### Picking from cadmium vacancies the crystal closest to a target defect formation energy

Target: a defect formation energy of 2.24 eV, give or take 0.10 eV. Candidates: 16 cadmium vacancies. Method: PET-OMat-S in UPET, one crystal per run.

Here is the outward shift of the neighbours of each candidate, known from earlier calculations:

```json
[
  {"candidate": "Zn2Cd4Se3S3", "crystal structure": "P3m1", "defect": "Cd vacancy (site 3 of 4), cell of 35 atoms", "mean outward shift of neighbours (Å)": -0.21},
  {"candidate": "Cd4Se3S", "crystal structure": "P3m1", "defect": "Cd vacancy (site 3 of 4), cell of 31 atoms", "mean outward shift of neighbours (Å)": -0.11},
  {"candidate": "CdPbTeSe", "crystal structure": "R3m", "defect": "Cd vacancy, cell of 27 atoms", "mean outward shift of neighbours (Å)": 0.15},
  {"candidate": "MgZnCd2TeS3", "crystal structure": "Pm", "defect": "Cd vacancy (next to 3 S and 1 Te), cell of 31 atoms", "mean outward shift of neighbours (Å)": -0.15},
  {"candidate": "In2CdS4", "crystal structure": "spinel", "defect": "Cd vacancy, cell of 27 atoms", "mean outward shift of neighbours (Å)": 0.00},
  {"candidate": "CdHgSeS", "crystal structure": "P3m1", "defect": "Cd vacancy, cell of 35 atoms", "mean outward shift of neighbours (Å)": -0.22},
  {"candidate": "CdPt3", "crystal structure": "Cu3Au type", "defect": "Cd vacancy, cell of 31 atoms", "mean outward shift of neighbours (Å)": -0.09},
  {"candidate": "ZnCdTeSe", "crystal structure": "P3m1", "defect": "Cd vacancy, cell of 35 atoms", "mean outward shift of neighbours (Å)": -0.17},
  {"candidate": "Cd3HgSeS3", "crystal structure": "P3m1", "defect": "Cd vacancy (site 1 of 3), cell of 31 atoms", "mean outward shift of neighbours (Å)": -0.02},
  {"candidate": "Zn2Cd2SeS3", "crystal structure": "P3m1", "defect": "Cd vacancy (site 1 of 2), cell of 31 atoms", "mean outward shift of neighbours (Å)": -0.06},
  {"candidate": "Cd2GeSnO6", "crystal structure": "R3", "defect": "Cd vacancy (site 2 of 2), cell of 39 atoms", "mean outward shift of neighbours (Å)": 0.06},
  {"candidate": "CdTe", "crystal structure": "zinc blende", "defect": "Cd vacancy, cell of 31 atoms", "mean outward shift of neighbours (Å)": -0.25},
  {"candidate": "ZnCdSeS", "crystal structure": "R3m", "defect": "Cd vacancy, cell of 27 atoms", "mean outward shift of neighbours (Å)": -0.12},
  {"candidate": "Al8Cd2NiPt", "crystal structure": "P2/m", "defect": "Cd vacancy (site 2 of 2), cell of 23 atoms", "mean outward shift of neighbours (Å)": -0.33},
  {"candidate": "CdSnAs2", "crystal structure": "P-4m2", "defect": "Cd vacancy, cell of 31 atoms", "mean outward shift of neighbours (Å)": -0.37},
  {"candidate": "ZnCd2SeS2", "crystal structure": "P3m1", "defect": "Cd vacancy (site 1 of 4), cell of 35 atoms", "mean outward shift of neighbours (Å)": -0.05}
]
```

Earlier results for cadmium vacancies show that those with a larger outward shift of the neighbours mostly have a higher defect formation energy. That guides the choice here.

The first crystal calculated is the Cd vacancy in ZnCdTeSe. Result: 2.43 eV.

Too high. So next a crystal with a smaller outward shift of the neighbours: the Cd vacancy in Zn2Cd4Se3S3, whose outward shift of the neighbours is -0.21 Å. It gives 2.79 eV.

The result for the Cd vacancy in Zn2Cd4Se3S3 moved away from the target, against the rule of thumb. So the outward shift of the neighbours is not all that counts. The search goes on. Since that is too high, we pick a crystal with a smaller outward shift of the neighbours, namely the Cd vacancy in CdTe at -0.25 Å. It gives 2.31 eV.

This is the crystal that was sought, with a value matching 2.24 eV.